I wanted to know at which pressure the mean nearest-neighbour distance of Na2HgO2 (I4/mmm) would come to 2.0736 Å, within 0.0020 Å. This was worked out with PET-OMAD-S calculations in UPET. For this question, the available settings were 0, 2.5, 5 and 7.5 GPa, and each run used one of these values.

The first setting tried was 0 GPa, and the result was 2.1166 Å. At this point the value was too high. From physics, pressure usually brings the atoms closer together. Following this, 5 GPa was run next and gave 2.0869 Å. A straight line through the last two runs reached the target at about 7.2 GPa. The nearest available setting was 7.5 GPa, which gave 2.0749 Å. This was within the tolerance of the target, so the search ended.